This search covers 8 crystals of space group P3m1. The target maximum zone-centre phonon frequency without LO shift is 347.20 cm⁻¹, within 20.00 cm⁻¹. Candidates are calculated one after the other with PET-OMAD-S in UPET. Earlier calculations give the volume per atom of each candidate. The table lists them.

| candidate | volume per atom (Å³) |
|---|---|
| Pb2SeS | 33.251 |
| Cd3HgS4 | 24.890 |
| HfMoC | 13.770 |
| CsAu3IN | 31.735 |
| HfWCN | 11.048 |
| Ti3Ge2SnC2 | 17.071 |
| Hg4Te2SeS | 30.747 |
| HfTiMoN3 | 10.245 |

Among crystals of space group P3m1, a larger volume per atom mostly goes with a lower maximum zone-centre phonon frequency without LO shift, according to earlier results. We use this to choose the next candidate. The search starts with Pb2SeS. Result: 159.78 cm⁻¹. This is too low. The next choice is Cd3HgS4, whose volume per atom is smaller, at 24.890 Å³. It gives 292.06 cm⁻¹. Below the target. Next candidate: Ti3Ge2SnC2, with a smaller volume per atom of 17.071 Å³. Result: 711.55 cm⁻¹. Result: no match found. The target was 347.20 cm⁻¹. The search rule and the completed runs place the expected volume per atom between 17.071 Å³ and 24.890 Å³. None of the remaining candidates falls in that interval. Closest value: 292.06 cm⁻¹, for Cd3HgS4.